We ask at which pressure the density of YB2 (P6/mmm) reaches 5.16 g/cm³, within 0.02 g/cm³, and answer with r2SCAN calculations in VASP. Runs are available at 0, 4, 8 and 12 GPa and at no other setting, so the answer must be one of these.

The first run, at 12 GPa, gives 5.37 g/cm³.

So far the result is too high. We know that pressure raises the density. This points us to 4 GPa, and the run there gives 5.15 g/cm³. The result matches 5.16 g/cm³ within the tolerance, which ends the search.